### Locating the biaxial strain in the (001) plane that gives CaClF (P4/nmm) a chosen band gap

The aim is to find the biaxial strain in the (001) plane at which the band gap of CaClF (P4/nmm) reaches 6.219 eV, to within 0.006 eV. Calculations with r2SCAN in VASP are used for this. No settings other than -3, -1.5, 0, +1.5 and +3 % are available for calculation.

Starting at 0 % gives 6.295 eV. The value is too high. With only one run the direction is unknown, so a second run follows at +3 %, giving 6.333 eV. The last step went the wrong way, so the next run is at −1.5 %, on the other side. It gives 6.246 eV. By a linear estimate the target lies at about −2.9 %. The nearest setting is −3 %, and it returns 6.222 eV. The result is close enough to the target, and no further runs are needed.